Among 10 crystals of space group P4mm that contain iridium, a crystal with a volume per atom of 13.164 Å³, within 0.060 Å³, is sought. Candidates are calculated one after another with PBE, using VASP.

Values of mean atomic mass, already available for each candidate, are as follows.

\begin{tabular}{lr}
\hline
candidate & mean atomic mass (u) \\
\hline
PtRhIr2 & 170.6 \\
CuPtIrRu & 138.0 \\
Al3NiIrRu & 72.2 \\
Ga2Fe3Co3Ir2 & 86.8 \\
Al3NiCuIr & 65.9 \\
Al3NiRhIr & 72.5 \\
TiAlIrRu & 92.0 \\
TiAlRhIr & 92.5 \\
CoIrBi2O6 & 76.5 \\
MnIrBi2O6 & 76.1 \\
\hline
\end{tabular}

Earlier results show a trend for crystals of space group P4mm that contain iridium: those with a higher mean atomic mass mostly have a larger volume per atom. Candidates are chosen with this in mind. For TiAlRhIr, the first candidate, the result is 14.479 Å³. As the value is too high, a candidate with a lower mean atomic mass is selected, namely Al3NiCuIr, with 65.9 u. Its result is 13.056 Å³. Joining the last two results by a straight line places the target near a mean atomic mass of 67.9 u. Among the candidates left, Al3NiIrRu (72.2 u) is the closest, and its calculation yields 13.147 Å³. This lies within the tolerance, and the crystal is accordingly the one being looked for.